We look for the biaxial strain in the (0001) plane at which CoCu (P3m1) has a mean nearest-neighbour distance of 2.5020 Å, within 0.0020 Å, using PBE in VASP. Runs are possible only at the following settings: -1, -0.5, 0, +0.5 and +1 %.

The first run, at −0.5 %, gives 2.4751 Å. The current result is too low. We know that stretching a crystal usually moves its atoms apart, so we move to 0 %, and the value there is 2.4843 Å. A straight line through the two latest results hits the target at about +0.96 %. The closest setting is +1 %, with a result of 2.5028 Å. The result lies within the tolerance, and the search is done after three runs.

For reference, here are all the runs in the order they were carried out.

```
strain (%)  mean nearest-neighbour distance (Å)
−0.5                                     2.4751
0                                        2.4843
1                                        2.5028
```